# Shear strain between [11-20] and [0001] required for a given band gap in Ga3AsP2 (P3m1)

The shear strain between [11-20] and [0001] giving a band gap of 1.75 eV ± 0.01 eV for Ga3AsP2 (P3m1) is sought. Runs are made with HSE06@PBE in GPAW. The calculations used structures previously relaxed with PBEsol. The available settings are limited to 0, +1.5, +3 and +4.5 %.

A first run at 0 % gives 2.04 eV. +3 % was chosen next, because the first run, made at one end of the range, had given a value that was too high and left settings on only one side. It gave 1.88 eV. By a straight line through the two latest results, the target lies at about +5.4 %. The run at +4.5 %, nearest to it, gives 1.75 eV. This falls within the tolerance, so no further settings were tried.